The strain along [010] under uniaxial stress is varied until the calculated volume per atom of AlBN2 (Imm2) comes within 0.010 Å³ of 10.060 Å³. All runs use PET-MAD-S 1.6+D3(BJ) in UPET 0.3.1. No settings other than -0.8, 0, +0.8 and +1.6 % are accessible to calculation.

The initial run is made at 0 % and gives 9.900 Å³. At this stage the result was too low. It is known that stretching a crystal usually gives it more volume. Accordingly, the search moved to +0.8 %, where the calculated value was 9.984 Å³.

A straight line through the last two runs reaches the target at about +1.52 %. The nearest available setting, +1.6 %, gives 10.062 Å³. This result lies within the tolerance, and the search ended.

The runs described above are listed in the following table in the order in which they were carried out.

\begin{tabular}{lr}
\hline
strain (\%) & volume per atom (Å³) \\
\hline
0 & 9.900 \\
0.8 & 9.984 \\
1.6 & 10.062 \\
\hline
\end{tabular}